The question is at which strain along [001] under uniaxial stress the mean nearest-neighbour distance of HfCoNiSi2 (I-4m2) reaches 2.378 Å, within 0.001 Å. I answered it with MACE-MPA-0 calculations in MACE. The set of possible settings is fixed: -3, -1.5, 0, +1.5 and +3 %.

At 0 %, the first calculation gives 2.384 Å. So far the value is too high. The next setting follows from the fact that stretching a crystal usually moves its atoms apart, which points to -1.5 %. Its result is 2.380 Å. The last step helped but did not go far enough. At -3 %, further in the same direction, the result is 2.377 Å. That meets the target within the tolerance, and the search ends there. Between the calculated points, 2.378 Å would be hit at about -2.50 %.